### Selection from crystals that contain magnesium by volume per atom

Among 9 crystals that contain magnesium, one with a volume per atom of 11.80 Å³ to within 0.80 Å³ was sought. Candidates were calculated one at a time with PBEsol in GPAW.

Below, the candidates are listed together with their mean atomic mass, which is known beforehand.

```
candidate    structure  mean atomic mass (u)
MgZn3S4             Cm                 43.59
MgZn2Cd3Te6       P3m1                104.82
Mg4SiSn         P4/mmm                 40.67
CaMgAsI           Pmm2                 66.55
Mg2ZrTiO6        Fm-3m                 28.37
MgTiAs2S6           R3                 41.44
RbMgHBr2          Pmmm                 54.12
Mg3HgSeS3         P3m1                 56.08
Mg4ZnCdO6         P2/m                 30.92
```

Earlier results for crystals that contain magnesium show that those with a higher mean atomic mass mostly have a larger volume per atom. This trend guided the choice of candidates. First in line is MgTiAs2S6, yielding 20.45 Å³. The value lies above the target. The search therefore moves to Mg2ZrTiO6, whose mean atomic mass of 28.37 u is lower, and obtains 12.18 Å³. This matches 11.80 Å³ within the tolerance, and the search ends with this crystal.